**Which of the crystals of space group Aem2 has the lattice parameter c we want**

Here the search runs over 12 crystals of space group Aem2: the aim is a lattice parameter c of 12.3631 Å, within 0.2000 Å, and each candidate is calculated on its own with r2SCAN in GPAW 26.7.0. The mean atomic mass of each candidate is already known, and is listed below.

```
candidate	mean atomic mass (u)
GaCuHg2S4	82.84
In2CdS4	67.18
GaInAs2	83.60
Cu2ZnSnS4	54.93
GaIn	92.27
CdGeAs2	83.72
ZnCu2PbTe4	113.76
ZnCu2GeTe4	96.94
Al2CuAgTe4	91.97
ZnIn2Se4	87.27
W2Si3Ge	87.43
Mo2Si3Ge	58.13
```

Previous results for crystals of space group Aem2 suggest a useful rule: where the mean atomic mass is higher, the lattice parameter c is mostly larger too. The search makes use of this.

The first candidate is CdGeAs2, with a lattice parameter c of 11.5452 Å.

That is too low, so the next candidate should have a higher mean atomic mass: Al2CuAgTe4, with 91.97 u. It gives 12.3377 Å.

This is the crystal being sought, so the search ends here.